We search for the biaxial strain in the (0001) plane at which the volume per atom of SnC (wurtzite) reaches 15.96 Å³ within 0.04 Å³, computing each run with PET-MAD-S 1.6 in UPET 0.3.1. The setup permits runs at -0.75, 0, +0.75 and +1.5 %. No intermediate or further settings enter the calculation.

Starting at +1.5 %, we find 16.46 Å³. The current value is too high. Since stretching a crystal usually gives it more volume, the search moves to 0 %, which gives 16.07 Å³. A linear estimate from the last two runs places the target near -0.42 %. We run at -0.75 %, the closest setting available, and obtain 15.87 Å³. No setting meets the tolerance. The results for -0.75 % and 0 %, which are neighbours, bracket the target of 15.96 Å³. We report -0.75 %, with 15.87 Å³, as the closest, and linear interpolation places the target near -0.41 %.